**Screening of crystals that contain aluminium for elastic constant C11**

For 10 crystals that contain aluminium, the question is which one reaches an elastic constant C11 of 230.9 GPa within 7.0 GPa. One candidate after another is calculated with MACE-MPA-0, using MACE. Earlier calculations give the formation energy of each candidate, as listed below.

| candidate | formation energy (eV/atom) |
|---|---|
| Al3B2Sb2As3 (R3m) | 0.0224 |
| AlInO3 (R3) | -2.3151 |
| Nb2AlCo (F-43m) | -0.0172 |
| KHf2AlO6 (Fm-3m) | -2.5289 |
| Al2Ni7Pb2 (P-6m2) | -0.0421 |
| Al4GaAs3P2 (I-4m2) | -0.4992 |
| NbAl5 (R-3c) | -0.2733 |
| AlBAsN (P3m1) | -0.5857 |
| Al2CoPt (Heusler) | -0.7582 |
| HfCrAlN3 (I4mm) | -1.0671 |

For crystals that contain aluminium, earlier results indicate that the elastic constant C11 is mostly lower where the formation energy is higher. This trend guides the choice.

As a starting point, Al4GaAs3P2 is calculated, giving an elastic constant C11 of 145.8 GPa. Too low a result leads to HfCrAlN3, a candidate with a lower formation energy (-1.0671 eV/atom). The calculation gives 387.1 GPa. According to a linear estimate from the last two results, the target corresponds to a formation energy of about -0.6995 eV/atom. The nearest remaining candidate is Al2CoPt, at -0.7582 eV/atom, which yields 200.9 GPa. The search ended without a match. Based on the results gathered and the rule that guided the search, the wanted crystal was expected to have a formation energy between -1.0671 eV/atom and -0.7582 eV/atom, yet none of the untried candidates fell within that range. The closest result was that of Al2CoPt, at 200.9 GPa.